The task is set for Tm (hcp). At which biaxial strain in the (0001) plane does its mean nearest-neighbour distance come to 3.4380 Å, within 0.0030 Å? Calculations with LDA in VASP are used to answer this. The runs are limited to -3, -1.5, 0, +1.5 and +3 %.

A first run at -1.5 % gives 3.3578 Å. The present value is too low. The side to search is set by a known relation: stretching a crystal usually moves its atoms apart. Accordingly 0 % is used. It yields 3.4103 Å.

The target is approached but not reached. A run further on, at +3 %, gives 3.4397 Å. The target of 3.4380 Å is therefore reached within the tolerance. The search stops here. The exact target, 3.4380 Å, is expected at about +2.83 % by interpolation between the runs.